This search covers 12 films that contain oxygen. The target is an electron affinity of 5.3 eV, with a tolerance of 0.1 eV, and I calculate the candidates singly with vdW-DF2 in SIESTA 5.4.2. Before these calculations, the structures had been relaxed with PBEsol. The table below gives the band gap of each candidate, as known from earlier calculations.

```
candidate,crystal structure,film,band gap (eV)
MgGeO3(001),C2/c,7.6 Å,1.635
Mg2SiGeO6(100),–,"10 Å, Ge at the surface",2.577
Mg5ZnO6(100),C2/m,6.3 Å,3.255
KIO3(010),P2_1/m,6.4 Å,3.826
In2Ge2O7(110),C2/m,15.7 Å,1.420
Ga2O3(100),C2/m,6.0 Å,2.125
Ba3In2O6(101),I4/mmm,4.1 Å,1.179
InGaZnO4(11-20),R3m,6.6 Å,1.650
MgSiO3(100),–,"10 Å, Si at the surface",3.184
LuVO4(001),I4_1/a,11.0 Å,2.530
In2O3(001),C2/m,6.6 Å,0.794
Pb2O3(010),Cmcm,11.1 Å,1.164
```

I used a trend from earlier results for films that contain oxygen. Those with a larger band gap mostly have a smaller electron affinity.

Starting with In2O3(001), I get 6.1 eV for the electron affinity.

Since the result is too high, I moved to In2Ge2O7(110), whose band gap is larger at 1.420 eV. The result is 6.1 eV.

The value is above the target. I therefore chose Ga2O3(100), with its larger band gap of 2.125 eV, and got 5.3 eV.

This crystal is the one that matches the target of 5.3 eV, so the search is complete.